## Selection of a crystal by electron affinity from films with (110) faces

The search concerns 14 films with (110) faces, of which one with an electron affinity of 1.1 eV (within 0.1 eV) is wanted. Each electron affinity is calculated separately with HSE06@PBE in GPAW. Relaxation of the structures had been carried out beforehand with PBE.

The candidates are listed below together with their band gap, taken from earlier calculations.

<table>
<tr><th>candidate</th><th>crystal structure</th><th>film</th><th>band gap (eV)</th></tr>
<tr><td>TaAlO4(110)</td><td>I4_1md</td><td>4.6 Å</td><td>5.7</td></tr>
<tr><td>PbTe(110)</td><td>rock salt</td><td>18.6 Å</td><td>1.2</td></tr>
<tr><td>HfSiO4(110)</td><td>F-43m</td><td>5.8 Å</td><td>6.3</td></tr>
<tr><td>HgTe(110)</td><td>–</td><td>7 Å, Te at the surface</td><td>1.3</td></tr>
<tr><td>LiInTe2(110)</td><td>I-42d</td><td>9.2 Å</td><td>2.4</td></tr>
<tr><td>Y2Si2O7(110)</td><td>C2/m</td><td>5.4 Å</td><td>5.4</td></tr>
<tr><td>GaInN2(110)</td><td>I-42d</td><td>6.8 Å</td><td>1.6</td></tr>
<tr><td>MgZnTe2(110)</td><td>Pmc2_1</td><td>11.6 Å</td><td>2.7</td></tr>
<tr><td>AlAs(110)</td><td>zinc blende</td><td>10.1 Å</td><td>1.4</td></tr>
<tr><td>GaP(110)</td><td>zinc blende</td><td>11.7 Å</td><td>1.9</td></tr>
<tr><td>SrCa2F6(110)</td><td>Immm</td><td>13.0 Å</td><td>8.5</td></tr>
<tr><td>SiC(110)</td><td>zinc blende</td><td>15.4 Å, H-capped</td><td>2.6</td></tr>
<tr><td>Mg2ZnCdO4(110)</td><td>P4mm</td><td>8.9 Å</td><td>2.5</td></tr>
<tr><td>MgO(110)</td><td>rock salt</td><td>7.5 Å</td><td>3.5</td></tr>
</table>

Among films with (110) faces, a smaller electron affinity is mostly seen where the band gap is larger, according to earlier results. This guides the selection.

1. For SiC(110), taken first, the electron affinity is found to be 3.0 eV.
2. Too high a value is obtained, so the search moves to a larger band gap. For HfSiO4(110), with 6.3 eV, the result is 2.7 eV.
3. As the value is too high, SrCa2F6(110) is calculated next, its band gap being larger at 8.5 eV. The result is 1.1 eV.

SrCa2F6(110) meets the target with 1.1 eV, after three runs.